Goal: among 12 crystals of space group C2, find one with a band gap of 3.36 eV (tolerance 0.10 eV). Each candidate is calculated separately in GPAW 26.7.0 at the r2SCAN level. The mean atomic mass, already known, is listed for each candidate:

| candidate | mean atomic mass (u) |
|---|---|
| HfSnSe2S2 | 86.5 |
| Ta3NbN4 | 86.5 |
| AlGaInSbAs2 | 80.5 |
| MgGe2SnO7 | 36.4 |
| ZnIn4CdSe8 | 90.6 |
| Zn2Cu4GeSnSe8 | 75.5 |
| V2Pb3O8 | 65.5 |
| CdSi2SnO7 | 36.3 |
| CaMgHN | 19.8 |
| CoRu4Mo3 | 93.9 |
| Hf3Si3N8 | 52.3 |
| In2Ag2Te3S | 107.5 |

Guide for the choice: in earlier results for crystals of space group C2, a higher mean atomic mass mostly comes with a smaller band gap. Run 1 is CdSi2SnO7. Result: 3.55 eV. To bring the value down, MgGe2SnO7 is chosen (mean atomic mass 36.4 u, higher). Result: 3.48 eV. The result is above target. Next comes Hf3Si3N8, whose mean atomic mass is higher at 52.3 u, and it gives 2.23 eV. Nothing found. The rule and the results so far put the wanted mean atomic mass between 36.4 u and 52.3 u. No candidate left untried lies in that window. Nearest was MgGe2SnO7, at 3.48 eV.